Finding the biaxial strain in the (0001) plane at which the strain normal to the plane of GeSnBi2Te5 (R3m) is -1.02 %, within 0.20 %, took several rev-vdW-DF2 calculations in VASP 6.6.1, which I describe below. Bear in mind that the calculations can be set up at -2.4, -1.2, +1.2 and +2.4 % and at no other settings.

The first run, at +2.4 %, gave -2.25 %. The value so far was too low, and since a crystal that is stretched in a plane usually gets thinner across it, the next setting had to lie on the side that corrects this. I chose +1.2 %, which gave -1.11 %. Since this lies within the tolerance, the search was complete after two runs.